## Determination of the share of Ge replaced by Si giving a set bulk modulus for GeO2 (rutile)

The share of Ge replaced by Si is sought at which the bulk modulus of GeO2 (rutile) comes to 268.68 GPa, within 3.00 GPa. The bulk modulus is calculated with PET-OMAD-S in UPET. Runs can be made only at 0, 25, 50, 75 and 100 %.

First result, at 50 %, is 252.53 GPa.

Below the target, with no direction known from a single run. Run 2, at 100 %: 281.16 GPa.

A straight line through the last two runs reaches the target at about 78 %. The nearest available setting is 75 %, which gives 267.88 GPa.

That meets the target of 268.68 GPa within the tolerance, so no further run is needed.

Each run described above appears below, listed in the order it was made.

| share replaced (%) | bulk modulus (GPa) |
|---|---|
| 50 | 252.53 |
| 100 | 281.16 |
| 75 | 267.88 |